Calculations with UPET 0.3.1 at the PET-OMat-S+D3(BJ) level were used to find the pressure for which the lattice parameter c of GaIn2Sb2As (P3m1) lies within 0.020 Å of 10.681 Å. I could run the calculations only at the following settings: 0, 1.5, 3, 4.5 and 6 GPa.

My first calculation was made at 0 GPa and gave 10.870 Å. It is known that pressure usually shortens the lattice parameters. Because the current value was too high, this pointed to 3 GPa as the next setting, and the run there gave 10.675 Å. This is within the tolerance, so the search ended there after two runs.